The question is at which biaxial strain in the (001) plane the density of Sr2TiO4 (I4/mmm) reaches 4.893 g/cm³, within 0.004 g/cm³. This is answered by calculations with rigid-ion Morse in LAMMPS. It should be kept in mind that calculations are possible at 0, +0.5, +1 and +1.5 % and at no other settings.

The initial run was done at 0 % and yields 4.921 g/cm³. The value so far is too high. Since stretching a crystal usually lowers its density, the next run uses +1 %, which gives 4.864 g/cm³.

The linear estimate based on the last two points is about +0.49 %. Since +0.5 % is the nearest setting that can be used, it was run next and yields 4.893 g/cm³. That lies within the tolerance, and no further runs were needed.